## Screening crystals that contain yttrium for a target volume per atom

Search among 8 crystals that contain yttrium for a volume per atom of 10.52 Å³, tolerance 0.60 Å³. Method: r2SCAN in VASP 6.6.1, one candidate per run. The mean atomic mass of each candidate is already known:

| candidate | mean atomic mass (u) |
|---|---|
| YPdSn (half-Heusler) | 104.7 |
| YAl4N5 (I4/m) | 26.7 |
| YSc3Al2N6 (P-3m1) | 30.1 |
| YNi2 (cubic Laves) | 68.8 |
| Y2Sc2GaN5 (R3m) | 40.7 |
| YSn3 (Cu3Au type) | 111.3 |
| CsYBr2Cl2 (R3m) | 75.4 |
| NaLiY2S4 (C2/m) | 42.0 |

For crystals that contain yttrium, earlier results show a trend: those with a higher mean atomic mass mostly have a larger volume per atom. The search uses this. YAl4N5 is calculated first and gives 9.74 Å³. The result is below target. We move to a higher mean atomic mass and pick Y2Sc2GaN5 (40.7 u). Result: 12.30 Å³. A straight line through the last two results puts the target at a mean atomic mass of about 31.0 u. Of those left, YSc3Al2N6 comes nearest (30.1 u). It gives 10.90 Å³. The target was 10.52 Å³. This crystal meets it, so the search stops.